**Biaxial strain in the (001) plane needed to reach a target density for SnO (P4/nmm)**

For SnO (P4/nmm), runs with LDA in CP2K 2026.2 search for the biaxial strain in the (001) plane that brings the density to 6.71 g/cm³, within 0.01 g/cm³. Sampling is restricted to 0, +0.5, +1 and +1.5 %, with nothing in between.

Starting at +1.5 % yields 6.58 g/cm³.

The value so far is too low. Since stretching a crystal usually lowers its density, the next run moves to +0.5 %, which gives 6.67 g/cm³.

Drawing a straight line through the last two points puts the target near +0.06 %, so 0 % comes next and gives 6.71 g/cm³.

This falls within the tolerance, so the search for 6.71 g/cm³ ends with three runs.